Which of the crystals of space group Cmcm had the wanted linear thermal expansion coefficient at 300 K

Which of 13 crystals of space group Cmcm had a linear thermal expansion coefficient at 300 K of 6.94 ×10⁻⁶/K, within 0.40 ×10⁻⁶/K? The linear thermal expansion coefficient at 300 K was calculated for one candidate at a time with PBEsol in VASP.

For each candidate, the formation energy was known from previous calculations. These values are collected in the following table.

```
candidate,formation energy (eV/atom)
CrB,-0.58
CdSO4,-1.45
HfNi,-0.53
SrPd,-0.54
VGaO4,-2.20
AlMoB,-0.49
HfPt,-1.14
VAlO4,-2.69
CaSi,-0.58
VInO4,-2.12
ScVO4,-2.96
InBr,-0.73
BaSn,-0.74
```

For crystals of space group Cmcm, earlier results suggested that a higher formation energy usually meant a larger linear thermal expansion coefficient at 300 K, so the search followed that lead.

The search began with VAlO4, which gave 5.73 ×10⁻⁶/K.

The result fell short, so a crystal with a higher formation energy came next. VInO4, at -2.12 eV/atom, gave 4.81 ×10⁻⁶/K.

Contrary to the rule of thumb, VInO4 took the value further from the target. The formation energy alone did not decide the outcome, and the search continued. With the result too low, the next pick was CdSO4, whose formation energy was higher at -1.45 eV/atom. It gave 6.84 ×10⁻⁶/K.

This crystal met the target, and the search ended there.